At which biaxial strain in the (001) plane does the density of TaIrS4 (Pmn2_1) reach 7.338 g/cm³, within 0.010 g/cm³? Calculations with PBE+D3(BJ) in VASP answer this. Calculations can be done at -0.8, 0, +0.8 and +1.6 % and at no other setting.

The first run, at 0 %, gives 7.460 g/cm³. It is known that stretching a crystal usually lowers its density. With the current value too high, the search continues at +1.6 %, which yields 7.311 g/cm³.

The target is bracketed by the runs at 0 % and +1.6 %. A run at +0.8 %, in between, gives 7.385 g/cm³. The results for the adjacent settings +0.8 % and +1.6 % enclose 7.338 g/cm³, yet each lies outside the tolerance. The closest result belongs to +1.6 % and amounts to 7.311 g/cm³. Joining the two results by a straight line gives an estimate of about +1.31 % for the target.